The question here is which of 9 crystals of space group P-6 has a bulk modulus of 245 GPa, within 5 GPa, where the bulk modulus is calculated with MACE-MPA-0 in MACE one candidate at a time.

For each candidate, the volume per atom is known from earlier work, and the table below summarises it.

| candidate | volume per atom (Å³) |
|---|---|
| Zr6AlGaCo | 19.9 |
| Ti3Si3N8 | 12.1 |
| Ni6As2P | 12.2 |
| Ta2VN3 | 10.5 |
| TaCrN2 | 10.0 |
| Hf3Si3N8 | 13.4 |
| Ta2NbN3 | 11.4 |
| Pd6Si2Ge | 14.8 |
| Zr3Si3N8 | 13.5 |

Among crystals of space group P-6, a larger volume per atom has mostly gone together with a lower bulk modulus in earlier results. We use this to choose the next candidate.

The search begins with Ni6As2P, at 159 GPa.

Because the result is too low, we choose Ta2VN3 next, whose volume per atom of 10.5 Å³ is smaller. Its value is 244 GPa.

Since the result agrees with the target value, 245 GPa, within the tolerance, this is the crystal we wanted.